Using r2SCAN in the unnamed code, I calculated the ionisation energy for one candidate at a time, to find which of 13 films that contain arsenic reaches 4.4 eV within 0.1 eV.

For each candidate, the mean nearest-neighbour distance has been calculated previously and is given in the following table.

| candidate | crystal structure | film | mean nearest-neighbour distance (Å) |
|---|---|---|---|
| Ga3In3Sb2As4(010) | Cm | 12.8 Å | 2.54 |
| CdGeAs2(110) | I-42d | 4.2 Å | 2.41 |
| Ga2In3As5(100) | Imm2 | 6.3 Å | 2.52 |
| InAs(110) | zinc blende | 8.7 Å | 2.62 |
| Al3As2P(11-20) | P3m1 | 9.9 Å | 2.39 |
| Ag3AsS4(100) | Pmn2_1 | 15.5 Å | 2.31 |
| SrMg2As2(11-20) | P-3m1 | 4.4 Å | 2.67 |
| Al3InSb3As(11-20) | R3m | 17.3 Å | 2.59 |
| AlInSbAs(11-20) | P3m1 | 8.6 Å | 2.54 |
| In2AsP(110) | I-42d | 12.9 Å | 2.56 |
| AlGaIn4As6(010) | Cm | 12.6 Å | 2.52 |
| Ga3As2P(100) | Imm2 | 7.9 Å | 2.37 |
| In5AsP4(11-20) | R3m | 4.2 Å | 2.50 |

In earlier results for films that contain arsenic, the mean nearest-neighbour distances and ionisation energies mostly move in opposite directions, a larger mean nearest-neighbour distance going with a lower ionisation energy. I used this when choosing among the candidates.

Starting with Ag3AsS4(100), I obtained an ionisation energy of 5.9 eV.

To bring the value down, the next crystal needed a larger mean nearest-neighbour distance. I took SrMg2As2(11-20), with 2.67 Å, and the result was 4.4 eV.

This is the crystal I was looking for, so the search ends here.